We seek, among 8 crystals of space group Fmmm, one whose density is 6.6 g/cm³ within 0.1 g/cm³, calculating the density of one candidate at a time with rev-vdW-DF2 in VASP.

Known in advance, the mean atomic mass of every candidate:

| candidate | mean atomic mass (u) |
|---|---|
| NiO2 | 30 |
| AuO2 | 76 |
| Sn | 119 |
| CuO2 | 32 |
| C | 12 |
| CoO2 | 30 |
| AuS2 | 87 |
| AuN2 | 75 |

The choice is guided by earlier results for crystals of space group Fmmm, in which those with a higher mean atomic mass mostly also have a higher density.

The first candidate is Sn. Its density: 7.2 g/cm³. Since the last result is too high, the next candidate has a lower mean atomic mass: AuS2, at 87 u, giving 6.6 g/cm³. 6.6 g/cm³ for AuS2 is within the tolerance. Search finished after two runs.